**Search for a target volume per atom among crystals of three elements**

This section identifies which of 14 crystals of three elements has a volume per atom of 11.5 Å³, within 0.6 Å³. The volume per atom is calculated for one candidate at a time with PET-OMAD-S+D3(BJ) in UPET.

The candidates and their previously known mean atomic mass are as follows.

\begin{tabular}{lr}
\hline
candidate & mean atomic mass (u) \\
\hline
Sc3InO6 (Pm) & 35 \\
Al2GaAs3 (Imm2) & 58 \\
ZrSiC2 (P6\_3mc) & 36 \\
NaLi2Bi (Heusler) & 61 \\
CrTeO6 (Pm) & 34 \\
Ba2SnO4 (I4/mmm) & 65 \\
ZnCd3Se4 (Pc) & 90 \\
TiSO5 (Pnma) & 23 \\
NaCdP (P6\_3mc) & 55 \\
HfSiO4 (I4\_1/amd) & 45 \\
Mg4Te3Se (Pmm2) & 70 \\
AlGaO3 (R32) & 29 \\
Mg2SnO4 (spinel) & 33 \\
HfTiO4 (I4\_1/amd) & 48 \\
\hline
\end{tabular}

Earlier results for crystals of three elements show that those with a higher mean atomic mass mostly have a larger volume per atom. This trend guides the choice of candidates. The initial calculation, for Al2GaAs3, yields 22.2 Å³. The value lies above the target. The search therefore moves to AlGaO3, with a lower mean atomic mass of 29 u, and obtains 9.0 Å³. Joining the two latest results by a straight line gives a mean atomic mass of roughly 34 u for the target. Among those left, CrTeO6 (34 u) is nearest, and its result is 14.4 Å³. By a linear estimate, the target corresponds to a mean atomic mass of about 31 u. Mg2SnO4, whose mean atomic mass of 33 u is nearest among the remaining candidates, yields 11.1 Å³. With its result inside the tolerance, this crystal is the one sought, and no further candidates are examined.